# Selection of a candidate from indium vacancies on the basis of defect formation energy

Which of 11 indium vacancies has a defect formation energy of 5.951 eV within 0.200 eV? To answer this, candidates were calculated one after another using PET-OMat-S as implemented in UPET. The following table lists, for each candidate, the outward shift of the neighbours established in earlier calculations.

```
candidate   crystal structure                                               defect  mean outward shift of neighbours (Å)
InAlSb2                Pmn2_1                         In vacancy, cell of 31 atoms                                  -0.4
AlIn3N4                   R3m           In vacancy (site 1 of 3), cell of 31 atoms                                   0.2
Al3In3P2N4               P3m1           In vacancy (site 2 of 3), cell of 35 atoms                                  -0.4
InAlN2                 Pmn2_1                         In vacancy, cell of 31 atoms                                   0.2
AlInAsP                  Pmm2                         In vacancy, cell of 31 atoms                                  -0.3
InSb                    I-4m2                         In vacancy, cell of 31 atoms                                   0.0
GaIn2N3                  P3m1           In vacancy (site 3 of 4), cell of 35 atoms                                   0.2
Sc3In2N5                 R-3m                         In vacancy, cell of 29 atoms                                   0.1
In2TeSe                  R-3m                         In vacancy, cell of 27 atoms                                   0.1
GaInSbP                   R3m                         In vacancy, cell of 27 atoms                                  -0.5
In4Sb3P                  Pmm2  In vacancy (next to 1 P and 3 Sb), cell of 31 atoms                                  -0.4
```

The choice of the next candidate draws on earlier results for indium vacancies, in which a larger outward shift of the neighbours was mostly accompanied by a higher defect formation energy. The first candidate is the In vacancy in InAlSb2, for which the defect formation energy comes out at 2.199 eV. This is too low, so a crystal with a larger outward shift of the neighbours was chosen next: the In vacancy in Sc3In2N5, with an outward shift of the neighbours of 0.1 Å. It gives 4.385 eV. The value lies below the target. The next candidate, the In vacancy in AlIn3N4, has a larger outward shift of the neighbours of 0.2 Å and yields 5.854 eV. Its value matches the target of 5.951 eV within the tolerance, so this is the crystal being looked for.